We searched for the biaxial strain in the (0001) plane that gave B5As2P3 (R3m) a mean nearest-neighbour distance of 1.963 Å, within 0.001 Å. The calculations used LDA in CP2K. We could run the calculations at 0, +1, +2 and +3 % and at no other settings.

At +1 %, the first run gave 1.970 Å. We had a value that was too high. The physics was clear: stretching a crystal usually moves its atoms apart. So 0 % came next. Its result was 1.963 Å. That met the tolerance. The search was over after two runs.